The task is to find, among 13 crystals that contain carbon, one with an elastic constant C33 of 468 GPa to within 10 GPa. I run PET-OMAD-S in UPET for one candidate after another. I list below the known volume per atom of the candidates, as obtained in earlier calculations.

```
candidate  structure  volume per atom (Å³)
HfTaWC3         P3m1                11.068
Si2GeSnC2      I-4m2                15.253
ZrVWC3          P3m1                10.458
MgAl2GeC        P3m1                15.320
ZrSi5C6           R3                11.191
Ge3Sn5C2       I-4m2                22.764
Zr2TaC2N        P3m1                11.823
NbSi4C5         P3m1                11.081
Ti2VCN2         P3m1                 9.148
TaSiGeC          R3m                16.551
HfSi5C6           R3                11.144
V2C            P-3m1                10.559
Zr2Nb2CN3       P4mm                11.325
```

For crystals that contain carbon, earlier results link a larger volume per atom to a lower value of elastic constant C33 in most cases. I pick candidates with this in mind. My first run is for ZrSi5C6, and the result is 348 GPa. Below the target. A crystal with a smaller volume per atom comes next, ZrVWC3 with 10.458 Å³, giving 458 GPa. This is the crystal I was looking for, so the search ends here.